Finding the pressure at which Ta2SO4 (C2/m) reaches a target lattice parameter a

Problem: for Ta2SO4 (C2/m), which pressure brings the lattice parameter a to 8.3486 Å within 0.0020 Å? Each trial is a PBEsol calculation in ABINIT. Only the settings 0, 1.5, 3 and 6 GPa can be used for runs.

A first run at 0 GPa yields 8.3824 Å. So far the result is too high, and pressure usually shortens the lattice parameters. This points to 1.5 GPa, which gives 8.3683 Å. The last two runs, joined by a straight line, meet the target at about 3.6 GPa. At 3 GPa, the nearest setting, the result is 8.3577 Å. The last step pointed the right way but stopped short. At 6 GPa, further on, the result is 8.3499 Å. This is within the tolerance, and the search stops here, after four runs.